To find the share of Al replaced by Ga at which Al4SbAs3 (P-43m) has a mean nearest-neighbour distance of 2.4916 Å (within 0.0005 Å), I did a series of MACE-MPA-0+D3(BJ) runs with MACE 0.3.16. Bear in mind that the only settings available for runs are 0, 25, 50, 75 and 100 %.

Starting at 75 %, I obtained 2.4842 Å. Since the result is below the target and one run says nothing about the direction, I ran a second calculation at 50 %, which came to 2.4837 Å. Moving that way made matters worse, so the next run was on the other side, at 100 %, and it came out at 2.4913 Å. That falls within the tolerance, so no further runs were needed.